Searching crystals of space group P6_3/mmc that contain carbon for a target maximum zone-centre phonon frequency without LO shift

This search looks for a maximum zone-centre phonon frequency without LO shift of 697.1 cm⁻¹, within 10.0 cm⁻¹, among 12 crystals of space group P6_3/mmc that contain carbon. Each candidate is calculated in turn with r2SCAN in VASP.

The following table lists the mean nearest-neighbour distance of every candidate from earlier calculations.

| candidate | mean nearest-neighbour distance (Å) |
|---|---|
| Nb2AsC | 2.342 |
| AlC | 2.002 |
| Nb2InC | 2.401 |
| MoC | 2.196 |
| Nb2SbC | 2.399 |
| Nb2SnC | 2.396 |
| TaC | 2.143 |
| ScAl3C3 | 2.060 |
| Nb2PbC | 2.419 |
| C | 1.538 |
| ReC2 | 2.120 |
| Nb2GeC | 2.337 |

Earlier results for crystals of space group P6_3/mmc that contain carbon show that a larger mean nearest-neighbour distance mostly goes with a lower maximum zone-centre phonon frequency without LO shift. This trend guides the choice of candidates.

Our first candidate, Nb2PbC, yields 618.1 cm⁻¹.

The value lies below the target, so we move to a smaller mean nearest-neighbour distance. Nb2GeC has 2.337 Å and gives 600.0 cm⁻¹.

Nb2GeC does not follow the trend. Its result moves away from the target, so the mean nearest-neighbour distance is not the sole guide. The search goes on. Since the value is below the target, we try MoC, with a smaller mean nearest-neighbour distance of 2.196 Å. This gives 696.7 cm⁻¹.

This lies within the tolerance, so this crystal is the one looked for.